## Finding the strain along [001] under uniaxial stress that gives VRuO4 (Cmmm) a desired transverse strain

Using SIESTA with vdW-DF-cx, we looked for the strain along [001] under uniaxial stress at which VRuO4 (Cmmm) attains a transverse strain of 0.753 %, accepting results within 0.080 %. Runs are available at -2.4, -1.2, +1.2 and +2.4 % and at no other settings.

The first run, at +2.4 %, gives -0.791 %. The value so far is too low. Since a crystal that is stretched in one direction usually shrinks across it, the next run moved to -1.2 %, which gave 0.361 %. A straight line through the last two runs reaches the target at about -2.4 %. The nearest available setting is -2.4 %, which gives 0.718 %. This is within the tolerance of the target value, so the search ends here after three runs.